Among 16 crystals of space group P3m1, we are looking for one whose elastic constant C12 is 123.55 GPa, to within 4.00 GPa. Each candidate is calculated in turn with PET-MAD-S 1.6 in UPET 0.3.1.

Here are the values of mean nearest-neighbour distance for the candidates, known from earlier calculations.

```
candidate,mean nearest-neighbour distance (Å)
ZnHgSe2,2.53
Hg6Se5S,2.66
ZrHfCN,2.27
AlGa4In3As8,2.49
Ti3Mo3C2N4,2.15
Hg2TeS,2.66
Hf3Mo3C2N4,2.22
HfHgSbN,2.28
AuPdSnSb,2.76
Al2GaSbP2,2.41
K2Sn2CS,2.67
Cd4Hg2Te3Se3,2.72
Ga3AsPN,2.17
Mg2Zn3CdTe6,2.70
Ga5In3Sb8,2.70
Ge11Sn,2.48
```

When choosing among crystals of space group P3m1, it helps that a larger mean nearest-neighbour distance has mostly gone with a lower elastic constant C12 in earlier results for such crystals. We let this guide the search. Our first calculation is for Ga5In3Sb8, with a result of 29.32 GPa. That is too low, so next we take a crystal with a smaller mean nearest-neighbour distance: Ga3AsPN, whose mean nearest-neighbour distance is 2.17 Å. It gives 62.89 GPa. Too low. The next candidate should have a smaller mean nearest-neighbour distance, so we pick Ti3Mo3C2N4, with 2.15 Å, and get 126.81 GPa. With that, this crystal meets the target of 123.55 GPa, and no further candidates need checking.